### Which biaxial strain in the (0001) plane brings ZrHf2TiSe8 (P-3m1) to the target in-plane stress?

At which biaxial strain in the (0001) plane does the in-plane stress of ZrHf2TiSe8 (P-3m1) come to 1.44 GPa, within 0.30 GPa? We answer this with optB88-vdW calculations in CP2K. Calculations are only available at the following settings: -2.4, -1.2, +1.2 and +2.4 %.

The first run, at -2.4 %, gives -3.38 GPa. So far the result is too low. We know that more stretching needs more tensile stress, and that points the search toward -1.2 %. The run with -1.2 % gave -1.63 GPa. The linear estimate from the last two runs is about +0.9 %. The nearest setting we can use is +1.2 %, and it gives 1.51 GPa. This is close enough to the target of 1.44 GPa, and the search ends after three runs.

Here is a summary of all the runs above, listed in the order we ran them.

| strain (%) | in-plane stress (GPa) |
|---|---|
| -2.4 | -3.38 |
| -1.2 | -1.63 |
| 1.2 | 1.51 |